**Searching crystals of space group Cm for a target density**

Question: which of 12 crystals of space group Cm reaches a density of 7.46 g/cm³, within 0.20 g/cm³? I answer it one calculation at a time, with PBEsol in VASP. The table gives the known mean atomic mass of every candidate.

\begin{tabular}{lr}
\hline
candidate & mean atomic mass (u) \\
\hline
Ga2In2AsN3 & 60.8 \\
AlCuAg2 & 76.6 \\
Mg2GeSnO4 & 38.0 \\
YAl3Ga2N6 & 32.8 \\
Si2GeC3 & 27.5 \\
NiPd2Pt2 & 132.3 \\
In3Ag3Te5Se & 115.4 \\
YSc3GaN5 & 36.4 \\
CsGeI2Br & 107.8 \\
Sc2Cd3SnO8 & 48.1 \\
Sc2Al2GaSb5 & 82.2 \\
AlGa4BP6 & 41.9 \\
\hline
\end{tabular}

Previous results for crystals of space group Cm link mean atomic mass and density. Those with a higher mean atomic mass mostly have a higher density, and I choose on that basis. I start with Sc2Al2GaSb5. Its density comes out at 4.38 g/cm³. That is below the target. Next is In3Ag3Te5Se, with a higher mean atomic mass of 115.4 u. Result: 7.56 g/cm³. That is the crystal sought. I needed two runs to find it.